# Target mean nearest-neighbour distance for Mn2SeS (C2/m): search over strain along [001] under uniaxial stress

This search targets a mean nearest-neighbour distance of 2.577 Å, within 0.001 Å, for Mn2SeS (C2/m), varying the strain along [001] under uniaxial stress. All runs use PET-OMat-S in UPET 0.3.1. Calculations are available only at the following settings: -0.8, 0, +0.8 and +1.6 %.

Run 1 is made at 0 % and gives 2.567 Å. It is known that stretching a crystal usually moves its atoms apart. As the value was too low, the search moved to +0.8 %, and the result was 2.571 Å. From a straight line through the two latest runs, the target lies at about +2.00 %. The nearest setting available is +1.6 %. It gives 2.577 Å. This is within the tolerance, and the search was stopped after three runs.